We seek the biaxial strain in the (001) plane at which Zr2VRu3Si3 (Amm2) has a strain normal to the plane of -0.892 %, to within 0.200 %. The strain normal to the plane is calculated with PBE using Quantum ESPRESSO. Consider only -2.4, -1.2, +1.2 and +2.4 %, since runs at any other setting are not possible here.

Start with -2.4 %. The result is 2.008 %.

With the value too high, the next setting is chosen on the side indicated by the fact that a crystal that is stretched in a plane usually gets thinner across it. This is -1.2 %, and the result is 0.954 %.

Drawing a straight line through the last two results puts the target near +0.9 %. The closest setting available is +1.2 %. It gives -0.915 %.

The result is within the tolerance of the target value, so no further run is needed. The search took three runs.